Which of 11 crystals of space group Pmc2_1 has a minimum direct gap of 3.0 eV, to within 0.1 eV? I answer it with PBE in GPAW 26.7.0, one candidate after another. I relaxed the crystal structures beforehand with PBEsol, a different method from the one behind these values.

Each candidate's mean atomic mass, already known beforehand, is in the table below.

\begin{tabular}{lr}
\hline
candidate & mean atomic mass (u) \\
\hline
ZrTiO4 & 33.8 \\
AlInP2 & 50.9 \\
HfTiO4 & 48.4 \\
TaNbO5 & 50.6 \\
AlBN2 & 16.5 \\
GaAlAs2 & 61.6 \\
GaInN2 & 53.1 \\
Pb2TeSe & 155.2 \\
SiGeSn2N4 & 49.3 \\
ScGaN2 & 35.7 \\
K2SrCdSb2 & 87.0 \\
\hline
\end{tabular}

Among crystals of space group Pmc2_1, a higher mean atomic mass mostly goes with a smaller minimum direct gap, according to earlier results. That guides which candidate I try. Pb2TeSe goes first, at 0.4 eV. The result falls short, so a crystal with a lower mean atomic mass comes next. For GaAlAs2 (61.6 u) I get 1.1 eV. Too low, so I move to a lower mean atomic mass. AlBN2 has 16.5 u and comes out at 4.6 eV. A linear estimate places the target at a mean atomic mass near 37.1 u. Among the remaining crystals, ScGaN2 with 35.7 u is closest. It gives 2.6 eV. From the last two results, a straight line gives about 31.9 u for the mean atomic mass. I take ZrTiO4 (33.8 u), the nearest candidate left, and get 3.0 eV. This meets the target 3.0 eV within the tolerance, and the search ends with this crystal.